The formation energy of crystals that contain niobium: a targeted search

This page records a search among 14 crystals that contain niobium for a formation energy of -2.2430 eV/atom (tolerance 0.0900 eV/atom). Each candidate was calculated individually with PBE as implemented in GPAW 26.7.0. Earlier calculations provide the mean nearest-neighbour distance for every candidate, as given in the following table.

```
candidate,structure,mean nearest-neighbour distance (Å)
ScNbC2,P4/mmm,2.249
TiTaNbCo9,P4mm,2.546
TaNbW2,C2/m,2.801
HfNbC2,R-3m,2.268
TaNbAs3P,Cm,2.588
TaNbCo6,P4/mmm,2.570
NbC,WC type,2.273
TiNb2MoN4,P-3m1,2.182
TaNbSiC,P4/mmm,2.408
NbV3O10,Amm2,1.722
TiNbGe4,F222,2.650
ZrHfNbGeO8,P222,1.943
Nb6AlIn,Pm-3,2.646
NbRu3O8,Cmmm,1.965
```

Earlier results for crystals that contain niobium show that those with a larger mean nearest-neighbour distance mostly have a higher formation energy. This tendency guides the choice of the next candidate. The search begins with NbC, which gives -0.2153 eV/atom. The value lies above the target. NbV3O10, whose mean nearest-neighbour distance is smaller at 1.722 Å, is therefore calculated next and gives -2.2862 eV/atom. This is the crystal that was looked for, and the search concludes after two runs.